This search varies the biaxial strain in the (001) plane for MnGa2Se4 (I-42m). The target is a density of 4.808 g/cm³, give or take 0.008 g/cm³. The calculations use PBE in GPAW 26.7.0. Calculations can be done for -2.4, -1.6, -0.8 and 0 % and for no other setting.

We start at 0 %. The result is 4.745 g/cm³. So far the result is too low. Since stretching a crystal usually lowers its density, the next run uses −1.6 %. The result is 4.826 g/cm³. Between −1.6 % and 0 %, the value must pass the target. A run at −0.8 % gives 4.784 g/cm³. The search ends without a match. Settings −1.6 % and −0.8 % are neighbours, and 4.808 g/cm³ falls between their results. Neither lies within the tolerance. Closest is −1.6 %, which gives 4.826 g/cm³. Interpolating between the two results gives about −1.26 %.

The following table collects every run, in order of execution.

\begin{tabular}{lr}
\hline
strain (\%) & density (g/cm³) \\
\hline
0 & 4.745 \\
-1.6 & 4.826 \\
-0.8 & 4.784 \\
\hline
\end{tabular}